## Search over pressure for a given maximum zone-centre phonon frequency without LO shift in BaSe (rock salt)

At which pressure does the maximum zone-centre phonon frequency without LO shift of BaSe (rock salt) reach 121.5 cm⁻¹, within 1.0 cm⁻¹? This is answered with PBEsol calculations in VASP. Calculations can be carried out only at the following settings: 0, 1.5, 3 and 6 GPa.

At 0 GPa, the first run gives 107.1 cm⁻¹. With the first run at the end of the available range and its result too low, all remaining candidates lie on one side. 1.5 GPa is tried next and gives 115.1 cm⁻¹. Drawing a straight line through the last two results points to about 2.7 GPa. At 3 GPa, the nearest setting available, the result is 122.1 cm⁻¹. With 122.1 cm⁻¹, the run at 3 GPa meets the target. In total, three runs were made.

In order of execution, the runs discussed so far are summarized below.

| pressure (GPa) | max. phonon at Γ, no LO shift (cm⁻¹) |
|---|---|
| 0 | 107.1 |
| 1.5 | 115.1 |
| 3 | 122.1 |